# Crystals that contain ruthenium with a prescribed density of states near the Fermi level

Task: find, among 10 crystals that contain ruthenium, a crystal whose density of states near the Fermi level is 0.515 states/eV per atom (tolerance 0.040 states/eV per atom). Method: rVV10, program: VASP 6.6.1, one candidate per run. The structures used here are those relaxed with r2SCAN. The candidates, with their known mean atomic mass:

```
candidate           mean atomic mass (u)
Fe7Ru (Fm-3m)                         61
Sr2RuSnO6 (P4/mmm)                    49
RhRu2 (C2/c)                         102
TaNbCo3Ru3 (P-4m2)                    94
SrRuO3 (I4/mcm)                       47
TaNbRu2 (P4/mmm)                     119
TaCo3Ru3Mo (P-4m2)                    95
Ba2ZrRuO6 (P4/mmm)                    56
RuB2 (Pmmn)                           41
TiTaCo3Ru3 (P-4m2)                    89
```

Within crystals that contain ruthenium, earlier results show that candidates with a higher mean atomic mass mostly have a higher density of states near the Fermi level. The next candidate is chosen accordingly.

The search begins with TiTaCo3Ru3, which gives 1.218 states/eV per atom. The last result is too high, so the next candidate has a lower mean atomic mass: SrRuO3, with 47 u. It gives 0.389 states/eV per atom. A straight line through the last two results puts the target at a mean atomic mass of about 53 u. Of the remaining candidates, Ba2ZrRuO6 comes nearest (56 u). It gives 0.498 states/eV per atom. This is the crystal that was looked for. The search took three runs.